Which of the 14 crystals of four elements reaches an effective electron mass of 0.30 mₑ, within 0.01 mₑ? To answer this, PBE+D3(BJ) calculations in Quantum ESPRESSO 7.5 are run for one candidate at a time. Relaxation of the crystal structures had been done beforehand with PBEsol. Listed below is the minimum direct gap of every candidate, as obtained in earlier calculations.

| candidate | minimum direct gap (eV) |
|---|---|
| Al2GaInO6 (R3) | 3.42 |
| Al2GaP2N (Imm2) | 0.83 |
| AlGa4In2P7 (Imm2) | 1.37 |
| Ga2SiGeO7 (Cm) | 2.87 |
| AlInCdO4 (R3m) | 1.17 |
| MgZnCdO3 (P3m1) | 1.14 |
| Al2CuAgSe4 (I-4) | 0.98 |
| NaBiSeS (R3m) | 1.51 |
| LuAlGa2O6 (Cm) | 3.04 |
| AlGaIn2O6 (R3) | 2.25 |
| AlGaSbAs (R3m) | 0.41 |
| Al2GaSbP2 (Imm2) | 0.76 |
| In2SiGeO7 (Cm) | 2.59 |
| MgCd3Se2S2 (P3m1) | 0.95 |

Among crystals of four elements, a larger minimum direct gap has mostly gone with a larger effective electron mass in earlier results. The choice of candidates follows this trend.

Starting with AlGaIn2O6, the calculation gives 0.24 mₑ. With the result too low, LuAlGa2O6 is chosen for its larger minimum direct gap of 3.04 eV. It yields 0.33 mₑ. A straight line through the last two results puts the target at a minimum direct gap of about 2.78 eV. Of those left, Ga2SiGeO7 comes nearest (2.87 eV), and it gives 0.33 mₑ. With the result too high, In2SiGeO7 is chosen for its smaller minimum direct gap of 2.59 eV. It yields 0.30 mₑ. With this result, the crystal sought has been found.